To find the biaxial strain in the (0001) plane that brings the mean nearest-neighbour distance of TiB2 (P6/mmm) to 1.9749 Å (within 0.0020 Å), I ran a series of PBE calculations with VASP 6.6.1. The choice is limited to -1, 0, +1 and +2 %, so any answer has to be one of those.

The first run, at 0 %, gives 1.9611 Å. The value so far is too low. Since stretching a crystal usually moves its atoms apart, the next setting to try is +2 %, and that gives 1.9898 Å.

From the last two results, a straight line hits the target at roughly +1.0 %. The nearest setting, +1 %, gives 1.9754 Å. That is within the tolerance, so the search stops here.